### Selecting from crystals that contain tantalum by volume per atom

Using optB88-vdW in VASP, we calculate the volume per atom of 10 crystals that contain tantalum one at a time until one reaches 11.7 Å³, within 0.2 Å³.

For each candidate, the mean atomic mass is known in advance, as the following table shows.

| candidate | structure | mean atomic mass (u) |
|---|---|---|
| TaNi3 | P6_3/mmc | 89 |
| HfTa2NbCo6Ge2 | P3m1 | 94 |
| TaCo2Ir | P4/mmm | 123 |
| TaCo6W | P-6m2 | 90 |
| Sc2TaNbO8 | P2 | 41 |
| TiTaW2 | Pmmm | 149 |
| TaC | rock salt | 96 |
| TaInO4 | P2/c | 60 |
| Ta3Ir | Pm-3n | 184 |
| TaPd3 | P6_3/mmc | 125 |

Since earlier results for crystals that contain tantalum show that a higher mean atomic mass mostly comes with a larger volume per atom, we choose the next candidate with this in mind.

The search starts with HfTa2NbCo6Ge2, for which the result is 13.3 Å³.

Since the result is above the target, we turn to a crystal with a lower mean atomic mass, namely TaInO4 (60 u). It gives 12.4 Å³.

The result is too high, so we pick Sc2TaNbO8, which has a lower mean atomic mass of 41 u. Its calculation gives 11.8 Å³.

The search is thus finished after three runs, since this crystal is the one we set out to find.